# A search of crystals that contain lithium for a given transverse speed of sound

The task is to find, among 11 crystals that contain lithium, one with a transverse speed of sound of 2.268 km/s, within 0.100 km/s. Candidates are calculated one by one with PET-OMat-S in UPET. Earlier calculations give the volume per atom for each candidate. The values are listed below.

\begin{tabular}{lrr}
\hline
candidate & structure & volume per atom (Å³) \\
\hline
Li2Zn2AsP & R3m & 16.81 \\
Li4BrCl3 & R-3m & 17.98 \\
CsLiAu2S2 & C2/m & 32.62 \\
LiScC2 & P4/nmm & 10.79 \\
LiAg2 & CdI2 type & 16.89 \\
LiFeAsO4 & Pnma & 11.66 \\
LiMgPdSn & F-43m & 17.23 \\
NaLiGa8 & C2/m & 20.11 \\
Li4VInO6 & Cm & 12.08 \\
LiLaCdP2 & Pmmm & 20.23 \\
Li2HgI4 & P-42m & 38.52 \\
\hline
\end{tabular}

The choice is guided by earlier results. For crystals that contain lithium, a larger volume per atom mostly means a lower transverse speed of sound.

For the first candidate, LiFeAsO4, the transverse speed of sound is 3.046 km/s.

Above target. We move to a larger volume per atom and calculate LiMgPdSn, at 17.23 Å³. This gives 2.295 km/s.

This crystal meets the target. No further candidates are needed.